The task is to determine the pressure at which the band gap of Ce3ZrO8 (C2/m) reaches 3.85 eV, within 0.02 eV. This is addressed by calculations with HSE06 in the unnamed plane-wave code. All crystal structures had been relaxed with PBEsol before the present calculations were made. Only the following settings can be evaluated: 0, 5, 10 and 20 GPa.

The search begins at 0 GPa, which gives 3.66 eV. With the first run at the limit of the range giving too low a value, the remaining settings all lie on one side of it. Of these, 10 GPa is taken next. The result is 3.85 eV. The result is close enough to the target, and the search stops after two runs.